The band gap of GaN (zinc blende) is to be brought to 1.50 eV, within 0.02 eV, by choosing the biaxial strain in the (001) plane. PBEsol calculations in VASP are used. The possible settings are 0, +1, +2 and +3 %. Values between them were not calculated.

At +3 %, the first result is 1.38 eV.

A result that is too low at an extreme setting leaves settings on one side only. The search therefore continued with +2 %. This run gave 1.49 eV.

This is close enough to the target. The search took two runs in all.